Using PET-OMat-S in UPET 0.3.1, we look for the strain along [001] under uniaxial stress that brings the transverse strain of Au3Pd (Cu3Au type) to -1.207 %, with a tolerance of 0.100 %. The available settings are limited to -3, -1.5, +1.5 and +3 %.

The first calculation is done at -1.5 %. It comes out at 0.706 %.

Our current value is too high, and a crystal that is stretched in one direction usually shrinks across it. The search therefore moves to +1.5 %, which gives -0.658 %.

From a straight line through the previous two runs, the estimate is about +2.7 %. The next run is at +3 %, as near to it as we can get, giving -1.262 %.

The result falls within the tolerance, so the search is finished after three runs.

The table below lists all the runs described above, in the order in which they were made.

| strain (%) | transverse strain (%) |
|---|---|
| -1.5 | 0.706 |
| 1.5 | -0.658 |
| 3 | -1.262 |